Which of the crystals that contain lead has the wanted elastic constant C13

Task: among 11 crystals that contain lead, identify one whose elastic constant C13 is 40.2 GPa to within 2.0 GPa. The elastic constant C13 is obtained with PBE calculations in the unnamed code, one crystal at a time.

For reference, earlier calculations provide the volume per atom of every candidate:

| candidate | structure | volume per atom (Å³) |
|---|---|---|
| Mg2PbSe2S | P-3m1 | 22.8 |
| Si2SnPb5 | P3m1 | 36.4 |
| Sr2MgNb2PbO9 | P-3m1 | 13.3 |
| MgPb | R-3m | 26.9 |
| CaSn2PbO6 | P4/mmm | 13.7 |
| WPb2 | P6_422 | 22.8 |
| SnPb2Se3 | P-3m1 | 29.3 |
| Ti6GaPb | P-6m2 | 17.6 |
| GePbC2 | P3m1 | 15.4 |
| CdSnPb4Te6 | P-3m1 | 33.8 |
| HfTi2Pb3O9 | P4mm | 14.3 |

We are guided by earlier results for crystals that contain lead: where the volume per atom is larger, the elastic constant C13 is mostly lower. The first candidate is CdSnPb4Te6. Its elastic constant C13 comes out at 30.4 GPa. Too low. We therefore take SnPb2Se3, whose volume per atom is smaller (29.3 Å³), and obtain 35.4 GPa. Linearly, the target corresponds to a volume per atom of about 25.0 Å³. Among the remaining crystals, MgPb, with 26.9 Å³, is nearest. It gives 28.0 GPa. Contrary to the rule of thumb, MgPb took the result further from the target. The volume per atom alone does not decide the matter, and we go on. Since the value falls short of the target, we choose a smaller volume per atom: Mg2PbSe2S (22.8 Å³), which gives 39.0 GPa. The result agrees with the target of 40.2 GPa within the tolerance, so this is the crystal sought.